## Finding the pressure that gives CoIrRu2Si8 (R3m) a chosen density

Using PBEsol in VASP, we look for the pressure that brings the density of CoIrRu2Si8 (R3m) to 6.557 g/cm³, within 0.020 g/cm³. Any answer must be taken from the settings that can actually be run, which are 0, 3, 6 and 12 GPa.

The search begins with a run at 6 GPa, giving 6.764 g/cm³. The current value is too high. It is known that pressure raises the density, so 3 GPa is the sensible next step. The run at 3 GPa gives 6.666 g/cm³. From a straight line through the last two runs, the target should lie near −0.3 GPa. A run at 0 GPa, the nearest setting on offer, gives 6.562 g/cm³. The run at 0 GPa gives 6.562 g/cm³, which meets the target, so the search ends here after three runs.